The task: find the pressure that gives InNi2Bi (P4mm) a volume per atom of 16.2 Å³, within 0.1 Å³. We use PBEsol in the unnamed plane-wave code. The available runs use 0, 4, 8, 12 and 16 GPa, and nothing lies in between.

The first run, at 0 GPa, gives 17.3 Å³. So far the value is too high. We know that pressure lowers the volume per atom. This points to 4 GPa as the next setting, and it yields 16.7 Å³. Drawing a straight line through the last two results, we expect the target at about 7.3 GPa. The closest setting we can use is 8 GPa, which yields 16.2 Å³. This meets the target of 16.2 Å³ within the tolerance, after three runs in total.

The table below lists every run described above, in the order in which we make them.

| pressure (GPa) | volume per atom (Å³) |
|---|---|
| 0 | 17.3 |
| 4 | 16.7 |
| 8 | 16.2 |